We want a crystal with a surface energy of 0.76 J/m², to within 0.05 J/m², from a list of 15 films with (11-20) faces. The calculations, with PBEsol in GPAW, go one candidate at a time. For each of the candidates, the mean nearest-neighbour distance is known from previous calculations:

```
candidate         crystal structure   film  mean nearest-neighbour distance (Å)
AlTlSeS(11-20)                  R3m  7.3 Å                                2.519
CoCu2(11-20)              CdI2 type  6.2 Å                                2.398
Al2InAsP2(11-20)               P3m1  4.0 Å                                2.359
ZnCdTe2(11-20)                 P3m1  6.6 Å                                2.630
AlCu(11-20)                 WC type  4.1 Å                                2.449
AlGa3Sb4(11-20)                P3m1  8.6 Å                                2.628
Cs2GeCS(11-20)                P-6m2  5.3 Å                                2.723
MgZnTe2(11-20)                  R3m  8.8 Å                                2.633
SrZn2P2(11-20)                P-3m1  4.0 Å                                2.462
AlInSbAs(11-20)                 R3m  8.7 Å                                2.544
CdHgTeSe(11-20)                 R3m  8.9 Å                                2.649
LuF3(11-20)                   P-3m1  3.9 Å                                2.136
Al2PN(11-20)                    R3m  5.2 Å                                1.974
Ga2CS(11-20)                    R3m  7.0 Å                                2.055
Y2SO2(11-20)                  P-3m1  7.5 Å                                2.272
```

For films with (11-20) faces, earlier results suggest a useful rule: where the mean nearest-neighbour distance is larger, the surface energy is mostly lower. This helps decide which candidate to try.

1. For Cs2GeCS(11-20), tried first, the surface energy is -0.36 J/m².
2. The last result lies below the target, which calls for a smaller mean nearest-neighbour distance. The candidate Y2SO2(11-20), at 2.272 Å, yields 1.28 J/m².
3. Joining the last two results with a straight line points to a mean nearest-neighbour distance near 2.415 Å. The closest remaining candidate is CoCu2(11-20), at 2.398 Å, which yields 2.19 J/m².
4. The result for CoCu2(11-20) moved away from the target, against the rule of thumb, so the mean nearest-neighbour distance is not all that counts. The search goes on. To bring the value down toward the target, we take CdHgTeSe(11-20), with a larger mean nearest-neighbour distance of 2.649 Å. Its result is 0.22 J/m².
5. Following a straight line through the latest pair of results gives a mean nearest-neighbour distance of about 2.580 Å. At 2.544 Å, AlInSbAs(11-20) is the closest candidate left, and it gives 0.57 J/m².
6. A linear estimate from the two latest results suggests a mean nearest-neighbour distance of roughly 2.487 Å. Among those not yet tried, SrZn2P2(11-20) is nearest, with 2.462 Å. Its result is 0.73 J/m².

The target of 0.76 J/m² has now been reached closely enough, and this crystal ends the search after six runs.